You wanted to know what strain along [110] under uniaxial stress brings the transverse strain of TiSnPb2O6 (Fm-3m) to 0.75 %, give or take 0.07 %. I ran PBE calculations in VASP to find out. We can run at -2, -1, +1 and +2 %, but not at anything in between or beyond those.

At −1 %, the starting point, the result was 0.40 %. Because a crystal that is stretched in one direction usually shrinks across it, a value that is too low tells you which side of the range to search. I therefore went to −2 % and got 0.76 %. That falls within the tolerance, so no further runs were needed. Exactly 0.75 % would, by interpolation between the runs, correspond to about −1.97 %.